# Picking one of the crystals that contain aluminium by its minimum direct gap

Which of 12 crystals that contain aluminium has a minimum direct gap of 1.459 eV, within 0.100 eV? The minimum direct gap is computed one candidate at a time with HSE06@PBE in GPAW. All structures had been relaxed with PBE before these runs.

Candidates and their known mean atomic mass:

<table>
<tr><th>candidate</th><th>structure</th><th>mean atomic mass (u)</th></tr>
<tr><td>Al2S3</td><td>C2/m</td><td>30.03</td></tr>
<tr><td>AlIn3P4</td><td>Amm2</td><td>61.92</td></tr>
<tr><td>LaAlO3</td><td>P3m1</td><td>42.78</td></tr>
<tr><td>AlB3N4</td><td>P-43m</td><td>14.43</td></tr>
<tr><td>Al3Sb2As</td><td>I-4m2</td><td>66.56</td></tr>
<tr><td>AlSb</td><td>wurtzite</td><td>74.37</td></tr>
<tr><td>NaAlO2</td><td>R-3m</td><td>20.49</td></tr>
<tr><td>AlIn3As2P2</td><td>Pmm2</td><td>72.90</td></tr>
<tr><td>Al2GaSbAs2</td><td>Cm</td><td>65.88</td></tr>
<tr><td>AlInCdO4</td><td>Imma</td><td>45.46</td></tr>
<tr><td>Al2Ga4As3P3</td><td>P-4m2</td><td>54.21</td></tr>
<tr><td>LaAl2BiO6</td><td>I-42m</td><td>49.78</td></tr>
</table>

Among crystals that contain aluminium, those with a higher mean atomic mass have mostly had a smaller minimum direct gap in earlier results. That guides which candidate to try.

First up: LaAlO3, giving 4.021 eV. Too high. A higher mean atomic mass should help, so AlSb (74.37 u) comes next and yields 1.514 eV. So this one matches 1.459 eV, and the search ends here.